The question for SnSb2Te4 (single layer) is at which biaxial strain in its plane its ionisation energy reaches 5.248 eV, within 0.020 eV. We are answering it with r2SCAN calculations in VASP. The crystal structures were relaxed beforehand with PBE. We can carry out the calculations at -1.2, 0, +1.2 and +2.4 %, and at no other settings.

Starting from 0 %, we get 5.029 eV.
Too low so far. To see which way the value moves, we ran a second point at +2.4 % and got 5.237 eV.
This is close enough to the target of 5.248 eV, and we stop after two runs.